# Screening crystals of two elements for a target elastic constant C12

We look for a crystal with an elastic constant C12 of 110 GPa, within 3 GPa, among 10 crystals of two elements. Each candidate is calculated separately with RPBE, using SIESTA 5.4.2. Earlier calculations provide the formation energy for every candidate. These values are collected in the following table.

```json
[
  {"candidate": "CoAg", "structure": "WC type", "formation energy (eV/atom)": 0.4607},
  {"candidate": "ZrO2", "structure": "P4_2/mnm", "formation energy (eV/atom)": -3.4103},
  {"candidate": "Hf2Co", "structure": "antifluorite", "formation energy (eV/atom)": -0.0336},
  {"candidate": "FeCo", "structure": "CsCl type", "formation energy (eV/atom)": -0.1092},
  {"candidate": "ZrC", "structure": "rock salt", "formation energy (eV/atom)": -0.9506},
  {"candidate": "Al2Re", "structure": "CdI2 type", "formation energy (eV/atom)": -0.1338},
  {"candidate": "MgCd3", "structure": "P-6m2", "formation energy (eV/atom)": -0.0336},
  {"candidate": "MgSi3", "structure": "P-6m2", "formation energy (eV/atom)": 0.4137},
  {"candidate": "SiC", "structure": "zinc blende", "formation energy (eV/atom)": -0.2318},
  {"candidate": "ZrC", "structure": "zinc blende", "formation energy (eV/atom)": -0.3642}
]
```

In earlier results for crystals of two elements, candidates with a higher formation energy have mostly had a lower elastic constant C12. This is used here to narrow the choice. For SiC, the first candidate, the result is 122 GPa. The result lies above the target, so the next choice is Hf2Co, with a higher formation energy of −0.0336 eV/atom. This gives 73 GPa. The value is below the target. The next candidate therefore has a lower formation energy: Al2Re, at −0.1338 eV/atom, gives 109 GPa. This crystal meets the requirement, and the search is complete after three runs.